The task is to find, among 12 germanium vacancies, one whose defect formation energy is 8.6 eV within 0.4 eV. Calculations use PBE in the unnamed code, one crystal at a time. The outward shift of the neighbours of each candidate, known from earlier calculations:

| candidate | crystal structure | defect | mean outward shift of neighbours (Å) |
|---|---|---|---|
| Cr2MoGe6 | C222 | Ge vacancy (next to 2 Cr, 5 Ge and 3 Mo), cell of 35 atoms | -0.09 |
| Ta5Ge3 | I4/mcm | Ge vacancy (9-fold site), cell of 31 atoms | -0.10 |
| Si7Ge4Sn | Cm | Ge vacancy (site 1 of 4), cell of 23 atoms | -0.24 |
| CdCu2GeSe4 | I-42m | Ge vacancy, cell of 31 atoms | -0.14 |
| MgZnSiGeO6 | R3 | Ge vacancy, cell of 39 atoms | 0.22 |
| NiPtSiGe | Pm | Ge vacancy (8-fold site), cell of 31 atoms | -0.06 |
| GeSn | P2_1/m | Ge vacancy (next to 1 Ge and 3 Sn), cell of 23 atoms | -0.37 |
| ZnCdGeSnO6 | R3 | Ge vacancy, cell of 39 atoms | 0.54 |
| SiGe2Pb | P3m1 | Ge vacancy (next to 1 Pb and 3 Si), cell of 31 atoms | -0.52 |
| SiGe4SnN8 | R3m | Ge vacancy (4-fold site), cell of 27 atoms | 0.14 |
| SiGe3O8 | P2/m | Ge vacancy (site 2 of 2), cell of 47 atoms | 0.07 |
| Si5GeC4 | I-4 | Ge vacancy, cell of 39 atoms | -0.25 |

Guide for germanium vacancies, from earlier results: a larger outward shift of the neighbours mostly comes with a higher defect formation energy.

The search starts with the Ge vacancy in CdCu2GeSe4, which gives 2.5 eV.

Below the target. A larger outward shift of the neighbours is tried with the Ge vacancy in SiGe4SnN8 (0.14 Å), which gives 7.6 eV.

On a straight line through the last two points, the target lies near an outward shift of the neighbours of 0.19 Å. The Ge vacancy in MgZnSiGeO6 (0.22 Å) is nearest and yields 9.5 eV.

Outcome: no match. The results and the search rule set a window for outward shift of the neighbours from 0.14 Å to 0.22 Å. No untried candidate lies in the window. The closest result was 9.5 eV, for the Ge vacancy in MgZnSiGeO6.